Sought is the biaxial strain in the (0001) plane that brings the density of Ti6VC2N5 (R3m) to 5.274 g/cm³, to within 0.005 g/cm³, as calculated with PET-OMat-S in UPET. Results can be obtained for 0, +0.5, +1 and +1.5 %, and for no other settings.

To begin, 0 % is tried, giving 5.308 g/cm³.
The value so far is too high. Since stretching a crystal usually lowers its density, the next setting is +1 %, which gives 5.241 g/cm³.
By a linear estimate from the last two runs, the target lies near +0.51 %. The closest setting available, +0.5 %, gives 5.274 g/cm³.
This is within the tolerance, so the search ends here.